Search over thickness of a film with (010) faces for a target work function of TiSi (Cmmm)

The task was to determine at which thickness of a film with (010) faces TiSi (Cmmm) has a work function of 3.584 eV to within 0.004 eV. I answered it with PBE runs in the unnamed plane-wave code. I can only run calculations at the following settings: 4.2, 8.4, 12.6 and 16.8 Å.

At 8.4 Å, the first result was 3.595 eV. The value is above the target. To find the direction, I tried 4.2 Å, which gave 3.661 eV. The direction was wrong, so the next run was at 12.6 Å. It gave 3.582 eV. The result lies within the tolerance of the target, so no further runs are needed.